At which strain along [110] under uniaxial stress does the volume per atom of CaBr2 (rutile) come to 35.08 Å³, within 0.04 Å³? I answered this with MACE-MPA-0 calculations in MACE. The available settings are -2, -1, 0, +1 and +2 %. No runs are possible between or beyond these values.

My first run was at 0 %. It gave 34.66 Å³. The value so far is too low. Since stretching a crystal usually gives it more volume, I moved to +1 %, which gave 34.87 Å³. A linear estimate from the last two runs points to about +2.0 %. I used +2 %, the closest available setting, and it gave 35.10 Å³. Since this lies within the tolerance, no further runs were needed. The search took three runs in total.